The question was which of 9 sheets that contain selenium comes to an electron affinity of 4.16 eV, within 0.06 eV. I calculated the electron affinity one candidate at a time with LDA in SIESTA 5.4.2. Before these calculations, the structures were relaxed with PBE+D3(BJ). Earlier calculations give the band gap for every candidate, and I have collected these in the following table.

| candidate | form | band gap (eV) |
|---|---|---|
| ZrHfSe4 | 3 layers | 0.2 |
| W5Se4S6 | single layer | 1.8 |
| Ga8Se7S | single layer | 2.0 |
| NbSeSBr2 | single layer | 1.4 |
| Zr2HfSe6 | single layer | 0.4 |
| ZrSe3 | single layer | 0.2 |
| GaSe | 2 layers | 1.4 |
| HfSn2Se6 | 2 layers | 0.2 |
| WSe2 | 3 layers | 1.1 |

Earlier results for sheets that contain selenium show that those with a larger band gap mostly have a smaller electron affinity, and I used this to guide the choice.

The search began with ZrSe3, at 5.32 eV. To bring the value down, the next candidate needed a larger band gap, so I took NbSeSBr2 (1.4 eV), which gave 3.88 eV. From a straight line through the last two results I estimated a band gap of about 1.2 eV, and WSe2, at 1.1 eV, was the closest one still untried. Its result was 4.17 eV. That makes this crystal the one being looked for, and the search stops here.